We search 10 crystals of space group C2/m for one with a bulk modulus of 168.3 GPa, allowing 6.0 GPa either way. Each candidate is calculated on its own, with PET-MAD-S 1.6 in UPET. The table below lists the mean nearest-neighbour distance for each candidate, taken from earlier calculations.

\begin{tabular}{lr}
\hline
candidate & mean nearest-neighbour distance (Å) \\
\hline
CaMg2AsN & 2.2468 \\
Li3Os4Si3 & 2.4181 \\
Sc4GaN5 & 2.1987 \\
Y2Sc3AlN6 & 2.2163 \\
Na6LiAuS4 & 2.5435 \\
Cd2P2O7 & 1.6585 \\
Na2In2S3 & 2.6506 \\
Ti2MoSnS8 & 2.4388 \\
Hg8Te4Se3S & 2.9028 \\
W5Se8 & 2.5135 \\
\hline
\end{tabular}

To choose well, we use what earlier results show for crystals of space group C2/m, namely that a larger mean nearest-neighbour distance mostly comes with a lower bulk modulus. We begin with Hg8Te4Se3S, and the result is 56.6 GPa. Since the result is too low, the next candidate should have a smaller mean nearest-neighbour distance. We take Li3Os4Si3 (2.4181 Å) and get 170.3 GPa. That is the crystal we wanted. The search ends here.